Calculations with r2SCAN in GPAW are used to find which of 8 films that contain mercury has an electron affinity of 5.015 eV, within 0.050 eV. They are made for one candidate at a time. For each candidate, the band gap is already known from previous calculations, and the table below gathers them.

| candidate | crystal structure | film | band gap (eV) |
|---|---|---|---|
| HgSe(110) | zinc blende | 17.4 Å | 0.4 |
| MgCdHgTe3(010) | Imm2 | 9.2 Å | 1.7 |
| HgCdTe2(11-20) | P3m1 | 11.5 Å | 1.3 |
| CdHgS2(11-20) | R3m | 8.3 Å | 1.5 |
| ZnHg2Te3(010) | Imm2 | 6.7 Å | 1.3 |
| Zn2HgTe3(11-20) | P3m1 | 8.8 Å | 1.7 |
| HgS(110) | zinc blende | 12.5 Å | 0.8 |
| ZnHgSeS(11-20) | P3m1 | 8.1 Å | 1.8 |

Earlier results for films that contain mercury show that those with a larger band gap mostly have a smaller electron affinity. This guides the choice of the next candidate.

The first candidate is CdHgS2(11-20), whose electron affinity comes out as 4.544 eV.

The result lies below the target. We therefore turn to a crystal with a smaller band gap, namely HgCdTe2(11-20) (1.3 eV), and obtain 4.105 eV.

Contrary to the rule of thumb, HgCdTe2(11-20) lies further from the target. Evidently the band gap is not the whole story, and we continue. To bring the value up, we move to a smaller band gap and take HgSe(110), at 0.4 eV. The calculation gives 5.129 eV.

To bring the value down, we move to a larger band gap and take HgS(110), at 0.8 eV. The calculation gives 5.027 eV.

The result meets the target of 5.015 eV within the tolerance, and this crystal is the one sought.